We ask at which thickness of a film with (001) faces the electron affinity of MgTa2O6 (P4_2/mnm) reaches 5.78 eV, within 0.05 eV, and answer this with calculations using PBE in CP2K. All calculations start from structures that PBEsol had already relaxed. Runs are available at 4.6, 9.2, 13.8 and 18.4 Å and at no other settings.

At 9.2 Å, the first calculation yields 5.10 eV. This is too low, and a single run does not show which way to go, so a second run follows at 4.6 Å. It gives 5.80 eV. With this result inside the tolerance, the search concludes.